### Screening crystals that contain magnesium by band gap

Among 14 crystals that contain magnesium, we look for one with a band gap of 0.96 eV ± 0.10 eV. Candidates are calculated one by one with r2SCAN in VASP 6.6.1. Structures had been relaxed with PBEsol before these calculations. Already known for every candidate is its mean atomic mass:

| candidate | mean atomic mass (u) |
|---|---|
| MgAl2GeN4 (I-4) | 25.9 |
| MgCd2 (C2/m) | 83.0 |
| Mg6TeSeS4 (P3m1) | 40.1 |
| MgSiO3 (Pnma) | 20.1 |
| Mg4MnN4 (P-43m) | 23.1 |
| KMgSb (P6_3mc) | 61.7 |
| MgCdS2 (P4/mmm) | 50.2 |
| Y2MgGeO6 (P4/mmm) | 37.1 |
| LaMgScO4 (I4mm) | 38.9 |
| Mg2Ag2CO (R3m) | 48.7 |
| MgRuP2 (R3m) | 46.8 |
| MgIn2O4 (spinel) | 45.4 |
| Mg2Zn9SnO12 (P31m) | 39.5 |
| Mg4Te2SeS (Amm2) | 57.9 |

Earlier results for crystals that contain magnesium show that those with a higher mean atomic mass mostly have a smaller band gap. This guides the choice.

1. First candidate: Mg4Te2SeS, with 2.40 eV.
2. The result is above the target. A higher mean atomic mass is needed, so KMgSb (61.7 u) comes next and gives 1.01 eV.

With this result the target 0.96 eV is met, and this crystal is the answer.